## Finding the biaxial strain in the (001) plane that gives Si14GeSn (P-42m) a chosen volume per atom

Calculations with PET-OMat-S in UPET are used to answer one question: at which biaxial strain in the (001) plane does Si14GeSn (P-42m) reach a volume per atom of 21.58 Å³, within 0.04 Å³? Only a fixed set of settings can be run: -1.6, -0.8, 0, +0.8 and +1.6 %.

We start at +1.6 %. The result is 21.80 Å³. Here the result is too high. Since stretching a crystal usually gives it more volume, we can tell where to look rather than guess. The next run uses 0 %, and it yields 21.39 Å³.

A linear estimate from the last two runs puts the target at about +0.74 %. The closest setting we can use is +0.8 %, and it gives 21.60 Å³. This is within the tolerance of the target, so the search ends after three runs.